## Finding the strain along [110] under uniaxial stress that gives CaO (rock salt) the wanted uniaxial stress

Task: find the strain along [110] under uniaxial stress at which the uniaxial stress of CaO (rock salt) reaches -3.406 GPa, within 0.300 GPa. We answer this with r2SCAN calculations in the unnamed code. You can run the calculation at -1.6, -0.8, +0.8 and +1.6 %, but at no other setting.

The first run is at +1.6 %. It gives 3.054 GPa. The value so far is too high. Since more stretching needs more tensile stress, we move to +0.8 %. It gives 1.553 GPa. A straight line through the last two points crosses the target near -1.84 %. The closest setting we can run is -1.6 %. It gives -3.260 GPa. That meets the target of -3.406 GPa. No more runs are needed.